At which biaxial strain in the (110) plane does the density of LaCuSeO (P4/nmm) reach 6.88 g/cm³, to within 0.02 g/cm³? Calculations with MACE-MPA-0 in MACE are used to find out. Runs are possible at -2, -1, 0, +1 and +2 % and at no other settings.

The search starts at 0 %. The result there is 6.71 g/cm³. The current value is too low. It is known that stretching a crystal usually lowers its density, so the appropriate next step is -2 %, for which the value is 6.87 g/cm³. Since this is close enough to 6.88 g/cm³, the search ends at this point.